The task is to identify, among 12 crystals of three elements, a crystal whose Young's modulus equals 67.91 GPa within 10.00 GPa. Calculations are performed with MACE-MPA-0 in MACE for one candidate at a time.

Earlier calculations provide the volume per atom for every candidate, and these values are collected in the table below.

```
candidate	volume per atom (Å³)
HfVMn (Imma)	15.206
TaBO4 (I4_1/amd)	9.034
NdAuPb (P6_3mc)	26.496
ScNbC2 (P4/mmm)	11.932
InAsO3 (R3m)	16.103
Al2CoNi (P2/m)	12.295
AlGaSe3 (R-3c)	22.670
In7Au4Sn (P-43m)	25.109
Pd2SiGe (Pmc2_1)	15.522
TiTa3O8 (P4/mmm)	10.312
CoCu6Pt (P-6m2)	12.465
CoNi2Cu4 (Imm2)	11.501
```

In earlier results for crystals of three elements, those with a larger volume per atom have mostly shown a lower Young's modulus, and the selection of candidates relies on this.

As the first candidate we take TaBO4. Its Young's modulus comes out at 386.72 GPa. This is too high, so the next candidate should have a larger volume per atom. We choose In7Au4Sn, whose volume per atom is 25.109 Å³, and obtain 45.50 GPa. From the last two results on a straight line, the target lies at about 24.053 Å³ in volume per atom. The run on AlGaSe3 (22.670 Å³) gives 50.95 GPa. By a straight line through the last two results, the target lies near a volume per atom of 15.080 Å³. HfVMn comes closest among the rest (15.206 Å³) and gives 176.85 GPa. The result is above the target, so we continue with InAsO3, a candidate with a larger volume per atom (16.103 Å³), and obtain 66.00 GPa. That agrees with the target of 67.91 GPa closely enough, so this is the crystal in question, and the search stops.